Finding the pressure that gives MgHf2O5 (Cmcm) a chosen minimum direct gap

For MgHf2O5 (Cmcm), I searched for the pressure that gives a minimum direct gap of 4.85 eV within 0.01 eV, using calculations with LDA in SIESTA 5.4.2. The atomic positions and cell shapes come from a relaxation that I had done before with PBEsol. The settings available to me were 0, 2.5, 5 and 7.5 GPa, and no others.

The first calculation was at 5 GPa, and the result was 4.94 eV. Since the result was too high and a single run did not show the direction, I ran a second calculation at 2.5 GPa, which gave 4.90 eV. I drew a straight line through my last two results, which crosses the target near -0.6 GPa. The nearest setting available was 0 GPa, giving 4.85 eV. The result is within the tolerance, which ended the search after three runs.